Locating the share of Zr replaced by Hf that yields the required mean nearest-neighbour distance in ZrSe2 (Pca2_1)

This entry records a search for the share of Zr replaced by Hf that brings the mean nearest-neighbour distance of ZrSe2 (Pca2_1) to 2.6321 Å, with a tolerance of 0.0008 Å. Each run uses PET-OMAD-S in UPET. The settings open to calculation are limited to 0, 25, 50, 75 and 100 %.

The search begins at 0 %, which gives 2.6401 Å. A value above the target from the first run, taken at an end of the range, leaves only one direction open. Next in that direction is 50 %, with a result of 2.6319 Å. That is close enough to the target of 2.6321 Å, and the search stops after two runs.